## Tuning the lattice parameter a of TaReMo2S8 (P2/m) by pressure

The question is which pressure gives TaReMo2S8 (P2/m) a lattice parameter a of 5.50 Å, within 0.01 Å. It was answered by calculations with rev-vdW-DF2 in VASP. Calculations are available only at the following settings: 0, 1.5, 3 and 4.5 GPa.

The first run, at 3 GPa, gives 5.47 Å.
The value so far is too low. Since pressure usually shortens the lattice parameters, the next setting to try is 1.5 GPa, which gives 5.50 Å.
This is within the tolerance of the target, so the search stops here after two runs.